We are given 13 crystals that contain germanium. We look for one whose band gap equals 2.4 eV to within 0.1 eV. Each candidate is calculated separately with mBJ in VASP 6.6.1. All crystal structures had been optimized with PBEsol before the calculations. For all candidates, the mean atomic mass is known in advance. The values are as follows.

| candidate | structure | mean atomic mass (u) |
|---|---|---|
| Li4Ti2SiGeO10 | P-4m2 | 21.34 |
| MgGeAs2 | Pna2_1 | 61.69 |
| SiGeSn4O8 | P3m1 | 50.25 |
| ZrSi2GeO8 | Imm2 | 29.00 |
| Zr2GeO6 | C2 | 39.01 |
| Mg2GeSnO6 | R3 | 33.59 |
| GeSb2Te2Se2 | Imm2 | 104.18 |
| SiGe2Sn3N8 | Pm | 45.82 |
| TiGeN2O | P2_1 | 32.90 |
| Si3GeSeN4O | P1 | 30.79 |
| Hf2SiGeO8 | P-4m2 | 48.81 |
| LuTaGe2O6 | Fm-3m | 59.72 |
| Si4GeC5 | I-4 | 24.50 |

For crystals that contain germanium, earlier results link the mean atomic mass to the band gap. A higher mean atomic mass mostly comes with a smaller band gap. The search follows this trend. The first candidate is Si3GeSeN4O. Its band gap comes out as 4.5 eV. This is too high. So we choose a crystal with a higher mean atomic mass: LuTaGe2O6, with 59.72 u. It gives 2.4 eV. The tolerance is met. We have found the crystal after two runs.